How to screen crystals that contain selenium for a target band gap

Using PBEsol0 in VASP 6.6.1, we will calculate the band gap of 11 crystals that contain selenium one by one until we find one at 1.650 eV, allowing a deviation of 0.100 eV. Before these calculations, the crystal structures had been relaxed with PBEsol. The following table shows the mean atomic mass of each candidate, known in advance.

```
candidate	mean atomic mass (u)
Hg4SeS3 (P-43m)	122.2
Cd2HgSeS2 (P3m1)	94.8
NaLiSe (P4/nmm)	36.3
Sb2SeSI2 (Pmn2_1)	101.4
ZnCdSeS (R3m)	72.2
Mg2Hg3Se5 (Imm2)	104.5
Zn3HgTe3Se (R3m)	107.3
NaAgSe (P4/nmm)	69.9
Hg4Se3S (P-43m)	133.9
MgZnSeS (I2_12_12_1)	50.2
Mg2Zn2SeS3 (P3m1)	44.3
```

Since earlier results for crystals that contain selenium show that a higher mean atomic mass mostly comes with a smaller band gap, the mean atomic mass gives us a hint about where to look. As a first try, NaLiSe gives 4.101 eV. Because the result is too high, we choose Mg2Hg3Se5, whose mean atomic mass of 104.5 u is higher. Its result is 1.699 eV. Here we have found the crystal we wanted, after two runs.